Screening crystals of space group P6_3mc for a specified longitudinal speed of sound

It was to be found which of 9 crystals of space group P6_3mc reaches a longitudinal speed of sound of 4.157 km/s, within 0.200 km/s. For this, the candidates were calculated one at a time with PET-OMAD-S, using UPET 0.3.1. The following table lists the mean atomic mass of each candidate, as already known:

| candidate | mean atomic mass (u) |
|---|---|
| HgCdTe2 | 142.1 |
| TiSiC2 | 25.0 |
| Na2LiSb | 43.7 |
| CdS | 72.2 |
| TaGaC2 | 68.7 |
| SiC | 20.0 |
| VGaC2 | 36.2 |
| WSiC2 | 59.0 |
| CdHgS2 | 94.3 |

For crystals of space group P6_3mc, a higher mean atomic mass has been found in earlier results to go mostly with a lower longitudinal speed of sound. The choice was guided by this.

The first candidate taken was TiSiC2, and its longitudinal speed of sound came out as 8.926 km/s. To bring the result down, CdHgS2 was taken next, as its mean atomic mass of 94.3 u is higher. It gave 3.574 km/s. From a straight line through the last two results, a mean atomic mass of about 86.8 u would be needed. CdS, with 72.2 u, is the closest of those left and gave 4.117 km/s. With this value the target of 4.157 km/s is reached within the tolerance, and this crystal was taken as the answer after three runs.